# Finding the biaxial strain in the (0001) plane at which CsRbMg2Cl6 (P-6m2) reaches a target minimum direct gap

For CsRbMg2Cl6 (P-6m2), we look for the biaxial strain in the (0001) plane that gives a minimum direct gap of 7.13 eV within 0.01 eV. Each run is a calculation with PBE0@PBE in GPAW. The calculations use structures that had previously been relaxed with PBE. The setup permits calculations at -3, -2, -1 and 0 %, and no other values can be chosen.

At 0 %, the calculation yields 7.08 eV. An extreme setting was tried first. Its result falls short of the target, which leaves settings on one side only. Next: −2 %, with 7.18 eV. The last two runs suggest, by a linear estimate, a setting of about −1.0 %. The closest one available is −1 %, and it yields 7.13 eV. The result falls within the tolerance, and the search stops after three runs.